### Which of the crystals that contain germanium reaches a given maximum instantaneous d-shell moment

This part of the data set asks which of 13 crystals that contain germanium has a maximum instantaneous d-shell moment of 0.763 μB, within 0.040 μB. The maximum instantaneous d-shell moment is calculated for one candidate at a time with PBEsol+DMFT in w2dynamics. The calculations use structures that had first been relaxed with r2SCAN. The DMFT results are for the paramagnetic state at 600 K.

Earlier calculations give the maximum lasting d-shell moment for every candidate, as shown in the following table.

| candidate | max. lasting moment of a d shell (μB) |
|---|---|
| TaMoSi2Ge2 (Amm2) | 0.1 |
| TiCoGe (P-62m) | 0.3 |
| PdGe (Pnma) | 0.0 |
| CaNi2Ge2 (I4/mmm) | 0.1 |
| NbWSi2Ge2 (Cmmm) | 0.1 |
| TiTaGe (I4/mmm) | 0.1 |
| TiGe (Pnma) | 0.1 |
| NiGe (P6/mmm) | 0.1 |
| AlCoGe (Imma) | 0.1 |
| Ni2Ir2SiGe (P4mm) | 0.1 |
| Fe3Ge (P6_3/mmc) | 1.6 |
| VGe2 (I4/mmm) | 0.2 |
| ZrTiGe (I4/mmm) | 0.2 |

The choice of candidates is guided by earlier results for crystals that contain germanium. In these, a larger maximum lasting d-shell moment has mostly come with a larger maximum instantaneous d-shell moment.

For the first candidate, TiGe, the calculation gives 1.642 μB. To bring the result down, the search picks a crystal with a smaller maximum lasting d-shell moment: PdGe (0.0 μB). It gives 0.779 μB. This crystal meets the target of 0.763 μB, which ends the search.